This search targets a maximum zone-centre phonon frequency without LO shift of 1107.88 cm⁻¹ (within 2.00 cm⁻¹) for Si2N2O (Cmc2_1) by varying the biaxial strain in the (010) plane. All runs use r2SCAN in the unnamed code. The settings available to me were -3, -2, -1 and 0 %, and I have no results in between.

The initial run at 0 % gives a value of 1081.41 cm⁻¹. I began at an extreme of the setting range and obtained a value below the target. That left settings on one side only, and I continued with −2 %, which yielded 1108.38 cm⁻¹. The result agrees with 1107.88 cm⁻¹ within the tolerance, which concluded the search. In total I made two runs.